### A search of crystals of space group Imma for a given density of states near the Fermi level

Problem: find one of 11 crystals of space group Imma with a density of states near the Fermi level of 0.155 states/eV per atom, allowing 0.030 states/eV per atom. Calculations use r2SCAN in the unnamed plane-wave code, one candidate at a time. Structural relaxation was carried out separately, with PBEsol, prior to these calculations.

Known values of the mean atomic mass for the candidates are as follows.

```
candidate,mean atomic mass (u)
TaCoIr,144.03
HfMnCo,97.45
TiCoIr,99.67
FeCo,57.39
SrRuO3,47.34
SrRuS3,56.97
NbCoCu,71.80
SrRuSe3,85.12
LuCoRh,112.27
Si2C,22.73
ScMnCo,52.94
```

Earlier results for crystals of space group Imma show that those with a higher mean atomic mass mostly have a higher density of states near the Fermi level. This guides the choice of the next candidate. We begin with SrRuO3 and obtain 0.245 states/eV per atom. The value exceeds the target, so the choice moves to a lower mean atomic mass. Si2C (22.73 u) gives 0.150 states/eV per atom. This crystal is the one sought, and the search ends.